# Controlling the effective electron mass of GaInSeS (Pmn2_1) through the biaxial strain in the (001) plane

To locate the biaxial strain in the (001) plane giving an effective electron mass of 0.41 mₑ (within 0.01 mₑ) for GaInSeS (Pmn2_1), a series of GLLB-SC calculations was run in GPAW 26.7.0. All crystal structures had been relaxed with r2SCAN before these calculations. The grid of settings comprised -2, -1, 0 and +2 % only.

The first run, at -2 %, gave 0.34 mₑ. The starting run was made at the end of the available range, and its value was too low. Only settings on one side were left, and -1 % was tried next. It gave 0.39 mₑ.

The last step had moved in the right direction but not far enough, so the next run was made further on, at 0 %. It gave 0.44 mₑ. Although the target of 0.41 mₑ fell between the results of the adjacent settings -1 % and 0 %, neither was within the tolerance. The nearest result was 0.39 mₑ, obtained with -1 %. Interpolating linearly gave an estimate of about -0.6 % for the target.